Among 11 crystals that contain silicon, we search for one with a band gap of 3.426 eV within 0.100 eV, calculating each candidate separately with LDA in GPAW. All geometries come from an earlier relaxation with r2SCAN. The table gives the known mean atomic mass of the candidates.

```
candidate	mean atomic mass (u)
WSiC2 (P6_3mc)	59
Mg2TiSiO6 (R3)	22
CoNiSiGe (Pmm2)	55
SiGe2 (Imma)	58
Si5SnAs8 (Pm)	61
SiPbO4 (I4_1md)	50
Ta4V6GaSi (P-3m1)	94
ZrHfSiSnO8 (I-4m2)	45
HfSi2GeO8 (P-1)	36
Cs2SiCl2F4 (I4/mmm)	49
Si3Sn4C9 (P3m1)	42
```

Since earlier results for crystals that contain silicon show that a higher mean atomic mass mostly comes with a smaller band gap, the mean atomic mass serves as a guide.

Starting with SiPbO4, the calculation gives a band gap of 0.668 eV. To bring the value up, the next candidate has a lower mean atomic mass: HfSi2GeO8 (36 u). It returns 2.677 eV. As the value falls short of the target, the next candidate should have a lower mean atomic mass. This is Mg2TiSiO6, at 22 u, which gives 3.387 eV. Here we have found the crystal in question, and no further run is needed.